**Finding the strain along [001] under uniaxial stress that gives BaF2 (fluorite) its target density**

The question for BaF2 (fluorite) is at which strain along [001] under uniaxial stress its density reaches 4.954 g/cm³, within 0.004 g/cm³. We answer it with WC calculations in ABINIT. The settings available for runs are -2.4, -1.2, 0, +1.2 and +2.4 %, and only those.

First up is 0 %, giving 4.945 g/cm³. So far the result is too low. We know that stretching a crystal usually lowers its density, so that points to −2.4 % as the next setting. It gives 4.990 g/cm³. Since −2.4 % and 0 % bracket the target, we try −1.2 %, which sits between them, and get 4.967 g/cm³. Bottom line: no available setting meets the tolerance. The results for neighbours −1.2 % and 0 % sit on either side of 4.954 g/cm³. The nearer one is 0 %, at 4.945 g/cm³, and a straight-line fit between the two reaches the target at about −0.5 %.